Which of 11 crystals with the zinc-blende structure has a width of the top valence band of 1.86 eV, within 0.20 eV? The width of the top valence band is calculated with r2SCAN in the unnamed plane-wave code, one candidate at a time.

Earlier calculations give the shortest interatomic distance of each candidate, listed below.

```
candidate  shortest distance (Å)
BP                          1.96
InP                         2.56
BeS                         2.11
SiC                         1.89
BeSe                        2.23
BeTe                        2.45
CuI                         2.61
AlSb                        2.67
CdS                         2.54
NaI                         3.07
BN                          1.56
```

The candidates are crystals with the zinc-blende structure. Earlier results for crystals with the zinc-blende structure indicate that a larger shortest interatomic distance mostly comes with a smaller width of the top valence band, and this guides which candidate is tried.

The search begins with InP, whose width of the top valence band comes out at 2.90 eV.

The next candidate, AlSb, has a larger shortest interatomic distance of 2.67 Å and gives 2.77 eV.

Too high: the search moves to a larger shortest interatomic distance, choosing NaI (3.07 Å). The result is 0.45 eV.

No untried candidate has a shortest interatomic distance between 2.67 Å and 3.07 Å, the interval indicated by the search rule and the results obtained. The search stopped after three runs. Closest value: 2.77 eV, for AlSb.